# Finding the biaxial strain in the (010) plane at which ZrTi3O8 (Cm) reaches a target mean nearest-neighbour distance

At what biaxial strain in the (010) plane does ZrTi3O8 (Cm) reach a mean nearest-neighbour distance of 1.9291 Å, within 0.0010 Å? Calculations with rigid-ion Morse in LAMMPS 22 Jul 2025 can answer that, as follows. Of all the settings one might want, only 0, +1, +2 and +3 % can actually be computed.

The first run, at +1 %, gives 1.9391 Å. So far the result is too high, and because stretching a crystal usually moves its atoms apart, the search moves to 0 %. That run gives 1.9296 Å. That falls within the tolerance around the target, which ends the search.